One candidate at a time, PBE calculations in Quantum ESPRESSO are used to find which of 9 crystals that contain oxygen reaches a minimum direct gap of 2.46 eV, to within 0.09 eV. The formation energy of each candidate, taken from earlier calculations, is listed below.

\begin{tabular}{lr}
\hline
candidate & formation energy (eV/atom) \\
\hline
MgCo2O4 (spinel) & -1.5500 \\
Zn2GaIn3O8 (Cm) & -1.5463 \\
LuAlO3 (R32) & -3.1935 \\
NaAlMo2O8 (P2) & -2.1256 \\
SrSc2TiO6 (R32) & -3.0900 \\
Mg3Zn2O5 (R-3m) & -2.1227 \\
CaTiO3 (P4mm) & -3.1154 \\
KNiO2 (I-42d) & -1.0309 \\
Sr2ScTaO6 (Pmm2) & -3.1371 \\
\hline
\end{tabular}

The selection was guided by earlier results for crystals that contain oxygen, according to which those with a higher formation energy mostly have a smaller minimum direct gap.

First run, CaTiO3: minimum direct gap 3.00 eV. The value exceeds the target. A higher formation energy is chosen, that of SrSc2TiO6 (-3.0900 eV/atom), giving 2.38 eV. The result for SrSc2TiO6, 2.38 eV, is within tolerance. Two runs were needed.